# Finding the share of Li replaced by Ag at which Li (fcc) has the density we want

The goal is a density of 10.4 g/cm³ for Li (fcc), within 0.5 g/cm³. We look for the share of Li replaced by Ag that gives it. The runs use PET-MAD-S 1.6 in UPET. Nothing between the listed points is computed. The available settings are 0, 25, 50, 75 and 100 %.

The search begins at 0 %, which gives 0.5 g/cm³. At the extreme setting used first, the computed value is too low. The remaining settings lie on a single side, and 25 % is taken next. It gives 3.2 g/cm³. A linear estimate from the last two points puts the target near 92 %. We run at 100 %, the closest available setting. That gives 10.3 g/cm³. That is close enough to the target. The search took three runs.